Finding a wanted minimum direct gap among films that contain gallium

Among 13 films that contain gallium, I wanted to find one with a minimum direct gap of 0.65 eV, allowing 0.09 eV. Rather than calculating all of them, I computed the minimum direct gap with PBEsol in VASP for one candidate after another. The following table summarises the mean nearest-neighbour distance of each candidate, taken from calculations carried out earlier.

| candidate | crystal structure | film | mean nearest-neighbour distance (Å) |
|---|---|---|---|
| Al2GaN3(100) | Cmc2_1 | 14.1 Å | 1.8688 |
| GaP(11-20) | wurtzite | 3.8 Å | 2.2808 |
| Sc2GaInN4(110) | P4/mmm | 9.0 Å | 2.1409 |
| Al4Ga2Sb3As3(11-20) | – | 9 Å, As at the surface | 2.5242 |
| Al4GaSb2As3(11-20) | R3m | 8.3 Å | 2.5068 |
| AlGa2AsP2(11-20) | P3m1 | 3.9 Å | 2.3118 |
| GaInO3(100) | C2/m | 19.1 Å | 1.9067 |
| Al2GaSb2As(010) | Imm2 | 12.7 Å | 2.5305 |
| LiGaO2(11-20) | R-3m | 8.7 Å | 1.9479 |
| GaAgTeSe(11-20) | P3m1 | 3.8 Å | 2.4967 |
| Al3GaO6(11-20) | R-3 | 7.3 Å | 1.8124 |
| Al2GaSbAs2(11-20) | P3m1 | 8.3 Å | 2.4807 |
| AlGa2In2P5(010) | Cm | 5.9 Å | 2.3746 |

My choice is guided by earlier results for films that contain gallium, in which those with a larger mean nearest-neighbour distance mostly show a smaller minimum direct gap.

A first calculation, for AlGa2AsP2(11-20), gives 1.95 eV. The result is above the target. Moving to a larger mean nearest-neighbour distance, I took Al2GaSb2As(010), at 2.5305 Å, which gives 0.66 eV. With this, I have found the crystal sought. The search took two runs.